### Candidate crystals that contain tungsten for a prescribed formation energy

Among 15 crystals that contain tungsten, the aim is to find one with a formation energy of -0.4480 eV/atom, within 0.0200 eV/atom. The formation energy is calculated with PET-OMat-S in UPET, one candidate at a time.

Previous calculations have determined the mean nearest-neighbour distance of all candidates. The table gives these results.

| candidate | structure | mean nearest-neighbour distance (Å) |
|---|---|---|
| TiTaCo12W2 | Amm2 | 2.519 |
| Hf2W3N5 | P-6m2 | 2.198 |
| W2MoSi4Ge2 | Fmm2 | 2.618 |
| Co4WMo | P-6m2 | 2.450 |
| VWN2 | R-3m | 2.107 |
| Hf2WC3 | I4/mmm | 2.228 |
| W7MoN8 | Imm2 | 2.174 |
| NbV2WSi8 | Pmmm | 2.576 |
| ZrW2Mo | P2/m | 2.772 |
| CrWN2 | P-6m2 | 2.136 |
| TaNbW2Si5 | Cm | 2.578 |
| Cr2WN3 | P-6m2 | 2.081 |
| TaW4 | R-3m | 2.761 |
| CoW2B2 | Immm | 2.113 |
| Ti2W2Si3Ge | Pmm2 | 2.621 |

Earlier work on crystals that contain tungsten links the mean nearest-neighbour distance to the formation energy. Where the mean nearest-neighbour distance is larger, the formation energy is mostly higher as well. This guides the selection. The calculation begins with W7MoN8 and yields -0.2992 eV/atom. Too high a value calls for a smaller mean nearest-neighbour distance. The candidate Cr2WN3, with 2.081 Å, is calculated next and gives -0.4533 eV/atom. The candidate Cr2WN3 gives -0.4533 eV/atom and so meets the target of -0.4480 eV/atom. In all, two runs were made.